Task: find the strain along [001] under uniaxial stress at which the uniaxial stress of LaN (rock salt) reaches -5.157 GPa, within 0.500 GPa. We answer this with LDA calculations in Quantum ESPRESSO. You can run the calculation at -2.4, -1.2, +1.2 and +2.4 %, but at no other setting.

We start at +2.4 %. The result is 4.265 GPa. So far the result is too high. We use a known fact here: more stretching needs more tensile stress. This points to -1.2 %, which gives -2.410 GPa. A linear estimate from the last two runs gives about -2.7 %. The nearest setting available is -2.4 %. There we get -5.131 GPa. The result is within the tolerance. The search is done.